Which of 9 crystals of space group R3 that contain sulfur has a minimum direct gap of 1.048 eV within 0.050 eV is determined by PBEsol calculations in GPAW, one candidate at a time.

Each candidate's mean nearest-neighbour distance, as obtained in earlier calculations, is given in the table.

```
candidate   mean nearest-neighbour distance (Å)
MgTiAs2S6                                  2.38
Al2S3                                      2.22
Sn3TeSe3S2                                 2.66
MgTiBi2S6                                  2.50
AlGa2InS6                                  2.41
MgZn5S6                                    2.33
Cd6TeSeS4                                  2.55
MgTiIn2S6                                  2.46
MgTiSb2S6                                  2.48
```

Earlier results for crystals of space group R3 that contain sulfur show that those with a larger mean nearest-neighbour distance mostly have a smaller minimum direct gap, which guides the choice.

Cd6TeSeS4 comes first and gives 0.689 eV. The value is below the target. A candidate with a smaller mean nearest-neighbour distance, MgTiIn2S6 at 2.46 Å, gives 1.067 eV. This crystal satisfies the target within tolerance and is the one sought.